The aim of this numerical experiment is to find the biaxial strain in the plane normal to [001] at which the pressure of ZrB2 (P6/mmm) reaches 12.3 GPa, within 0.9 GPa, using PBEsol calculations in the unnamed plane-wave code. The setup permits computations at -3, -2.5, -2, -1.5, -1, -0.5, +0.5, +1, +1.5, +2, +2.5 and +3 %, and no further settings are included in the series.

We begin at −1 %, where the calculation yields 3.9 GPa. As the current result is too low and stretching a crystal lowers the pressure in it, the search continues on the side this indicates, with −3 %. That run gives 12.6 GPa. Since this falls inside the tolerance, the search ends, after two runs in total. Interpolation between the results places the exact value of 12.3 GPa at about −2.931 %.